### Picking out one of the crystals that contain vanadium by its longitudinal speed of sound

The task here is to pick out, from 12 crystals that contain vanadium, one with a longitudinal speed of sound of 5.0 km/s to within 0.2 km/s. The longitudinal speed of sound is calculated one crystal after another, using SevenNet-l3i5 in SevenNet.

The table lists the mean nearest-neighbour distance of each candidate, known from previous calculations.

\begin{tabular}{lrr}
\hline
candidate & structure & mean nearest-neighbour distance (Å) \\
\hline
VWN2 & Pmm2 & 2.12 \\
ZrV3Si2Ge2 & Pm & 2.48 \\
BaVBi2 & I4/mmm & 3.14 \\
V3Si & Pm-3n & 2.42 \\
VAl3O6 & R-3 & 1.89 \\
HfVNiPt5Si8 & Pm & 2.43 \\
TiVMnFe & P4mm & 2.50 \\
VC & rock salt & 2.08 \\
NbVW2 & Cm & 2.69 \\
Hf4VCN4 & R3m & 2.22 \\
TiNbV2O8 & Pmmm & 1.98 \\
VAl2Ge & P4/mmm & 2.75 \\
\hline
\end{tabular}

Among crystals that contain vanadium, a larger mean nearest-neighbour distance has mostly gone with a lower longitudinal speed of sound in earlier results, so the search uses that as a guide. First candidate: ZrV3Si2Ge2. Its longitudinal speed of sound comes out at 6.1 km/s. That's too high, so next is a crystal with a larger mean nearest-neighbour distance: NbVW2, at 2.69 Å. It gives 4.9 km/s. That matches the target of 5.0 km/s, and the search is done after two runs.